For CdAg (CsCl type), the share of Cd replaced by Li is varied until the calculated density equals 6.3 g/cm³ within 0.2 g/cm³. All runs use PBEsol in VASP 6.6.1. Only the following settings can be evaluated: 0, 33.3, 66.7 and 100 %.

The first run, at 33.3 %, gives 8.9 g/cm³. The value is too high, and one run alone does not indicate the direction of change. A second run at 66.7 % gives 7.7 g/cm³. The previous step moved toward the target without reaching it. A run further on, at 100 %, yields 6.4 g/cm³. This is within the tolerance of the target, and the search ends.